The aim is to find the pressure at which Si3GeC2 (P3m1) has a change in volume per atom of −10.61 %, within 0.40 %. The change in volume per atom is calculated with MACE-MPA-0 in MACE. Calculations are available only at 5, 10, 15 and 20 GPa.

The first run, at 15 GPa, gives −9.71 %. The value is above the target. Since a single run gives no direction, a second run follows at 20 GPa, with −11.78 %. No setting meets the target. The target lies between the results for the neighbouring settings 15 GPa and 20 GPa, but neither is within the tolerance. The closest is 15 GPa, with −9.71 %. Linear interpolation between the two results reaches −10.61 % at about 17.2 GPa.